The aim here is to find the thickness of a film with (001) faces at which the electron affinity of Zr2N2O (Pnma) reaches 3.837 eV, within 0.040 eV. This is done with calculations using PBEsol in Quantum ESPRESSO. It should be kept in mind that runs are possible only at 4.2, 8.4, 12.6 and 16.8 Å.

The first run, at 4.2 Å, gives 3.337 eV. Since the first result was too low and it came from the setting at the very end of the range, the search had to move in the only direction left. This led to 8.4 Å, which gave 3.742 eV. This moved in the right direction, but not by enough. A run further on, at 16.8 Å, gives 4.086 eV. Since the target falls between the values at 8.4 Å and 16.8 Å, a run is made at 12.6 Å, which lies in between. This gives 3.841 eV. This meets the target of 3.837 eV within the tolerance, and the search ends.